Among 12 crystals of three elements, we look for a density of 3.336 g/cm³ within 0.400 g/cm³, calculating one candidate after another with PET-OMat-S in UPET.

We start from the mean atomic mass of each candidate, already available and shown below.

| candidate | structure | mean atomic mass (u) |
|---|---|---|
| ScInN2 | I-42d | 47 |
| CuAgCl2 | P3m1 | 61 |
| Tl5BiSb4 | Cm | 172 |
| Al5NiRh4 | P4/m | 61 |
| TiSiS4 | I4_1/amd | 34 |
| TaWMo3 | Cm | 131 |
| InAuPd2 | P4_2/mmc | 131 |
| Nd2PtO4 | Fmmm | 78 |
| NiRuSi | P-62m | 63 |
| Cs4Si3S3 | Fmm2 | 71 |
| LiAlO2 | I4_1/amd | 16 |
| NaAuO2 | C2/m | 63 |

Among crystals of three elements, a higher mean atomic mass has mostly gone with a higher density in earlier results, and the search uses this as a guide.

1. The first candidate is NaAuO2, and its density comes out as 7.405 g/cm³.
2. This is too high, so the next candidate has a lower mean atomic mass: LiAlO2, with 16 u. It gives 3.410 g/cm³.

The result is close enough to 3.336 g/cm³, and this crystal completes the search.